Reaching a target mean nearest-neighbour distance in Si4Ge3Sn3 (Imm2) by varying the biaxial strain in the (100) plane

We want the biaxial strain in the (100) plane at which Si4Ge3Sn3 (Imm2) has a mean nearest-neighbour distance of 2.505 Å. A deviation of up to 0.002 Å is acceptable. The calculations use PET-OMAD-S in UPET 0.3.1. Runs are available only at 0, +1.2, +2.4 and +3.6 %.

We begin at 0 %. The result is 2.481 Å. So far the value is too low. We know that stretching a crystal usually moves its atoms apart. The search therefore moves to +2.4 %. The result is 2.506 Å. That result is close enough to the target of 2.505 Å. The search stops here. To hit exactly 2.505 Å, interpolation suggests a setting of about +2.30 %.